**Crystals of two elements screened for a target volume per atom**

Which of the 10 crystals of two elements reaches a volume per atom of 26.5 Å³, within 0.6 Å³? The candidates are calculated in turn with optB88-vdW, using VASP 6.6.1.

The table below lists the candidates together with their mean atomic mass, which is already known.

| candidate | mean atomic mass (u) |
|---|---|
| PbSe (rock salt) | 143 |
| BeTe (zinc blende) | 68 |
| GaSb (zinc blende) | 96 |
| PbTe (rock salt) | 167 |
| LaTe (rock salt) | 133 |
| PtS2 (CdI2 type) | 86 |
| Al2O3 (R-3) | 20 |
| TaSe2 (CdI2 type) | 113 |
| MoTe2 (P6_3/mmc) | 117 |
| PbS (rock salt) | 120 |

Among crystals of two elements, a higher mean atomic mass has mostly been found together with a larger volume per atom in earlier results. The search makes use of this. We begin with BeTe, which gives 22.8 Å³. Too low. We move to a higher mean atomic mass and take PtS2, whose mean atomic mass is 86 u. The result is 18.9 Å³. The result for PtS2 moved away from the target, against the rule of thumb, so the mean atomic mass is not all that counts. The search continues. Since the value lies below the target, PbS follows, with its higher mean atomic mass of 120 u. It yields 26.9 Å³. This crystal is therefore the one that was sought, and the search ends here.